# Searching among films with (010) faces for a crystal with a target ionisation energy

Which of 8 films with (010) faces has an ionisation energy of 7.852 eV, within 0.100 eV? The ionisation energy is calculated for one candidate at a time with LDA in GPAW. Before the search starts, the band gap of the candidates is already available from earlier calculations. The values are collected here.

\begin{tabular}{lrrr}
\hline
candidate & crystal structure & film & band gap (eV) \\
\hline
YTaO4(010) & P2/c & 10.7 Å & 4.2 \\
Pt3Se4S2(010) & Cm & 3.7 Å & 0.2 \\
Bi3SbTe5Se(010) & Cm & 4.3 Å & 1.0 \\
GeSnS2(010) & Cm & 5.8 Å & 0.2 \\
Ge5Te4S(010) & Cm & 8.1 Å & 0.5 \\
SnSiO4(010) & Cmmm & 12.8 Å & 1.6 \\
HfSnS3(010) & Pnma & 7.4 Å & 1.5 \\
GeSnTe2(010) & Cm & 4.3 Å & 0.4 \\
\hline
\end{tabular}

The choice of candidates is guided by a trend seen in earlier results for films with (010) faces: where the band gap is larger, the ionisation energy is mostly higher as well.

Starting with Ge5Te4S(010), the calculated ionisation energy is 4.847 eV. Since the value is too low, the next crystal should have a larger band gap. The choice is YTaO4(010), at 4.2 eV, and it yields 7.903 eV. The result matches the target of 7.852 eV within the tolerance, and this crystal is the one sought. The search ends after two runs.